**Finding the biaxial strain in the (0001) plane that gives BaPbF6 (R-3m) a chosen density**

Using UPET with PET-MAD-S 1.6, we search for the biaxial strain in the (0001) plane giving BaPbF6 (R-3m) a density of 6.045 g/cm³, within 0.010 g/cm³. Runs can only be done at -0.8, 0, +0.8 and +1.6 %.

The first run, at 0 %, gives 5.970 g/cm³. The value so far is too low. Since stretching a crystal usually lowers its density, the next run uses -0.8 %, which gives 6.042 g/cm³. That is close enough to the target of 6.045 g/cm³, and the search stops here.